Sn3PbO8 (Cmmm): the share of Sn replaced by Zr is sought at which the volume per atom equals 13.265 Å³ within 0.030 Å³. Runs use SevenNet-0+D3(BJ) in SevenNet. The available settings are limited to 0, 33.3, 66.7 and 100 %.

The first run, at 100 %, gives 13.393 Å³. Run one sat at the edge of the available settings and came out too high. With one side left to search, 66.7 % is next. Result: 13.246 Å³. This is within tolerance. The search ends.